# Finding the biaxial strain in the (11-20) plane that gives KNbO3 (R3m) the wanted in-plane stress

To find the biaxial strain in the (11-20) plane that brings the in-plane stress of KNbO3 (R3m) to -2.653 GPa, within a tolerance of 0.500 GPa, a sequence of PBEsol calculations was run with the unnamed plane-wave code. In practice this question can only be addressed at -2, -1, +1 and +2 %, since these are the only settings at which runs are possible.

The search begins at -2 %, where the result is -5.875 GPa. The result so far was too low, and since more stretching needs more tensile stress, the next run used -1 %, which gave -2.624 GPa. The result is therefore close enough to the target, and the search concluded after two runs. Between the calculated settings, exactly -2.653 GPa would correspond to roughly -1.01 %.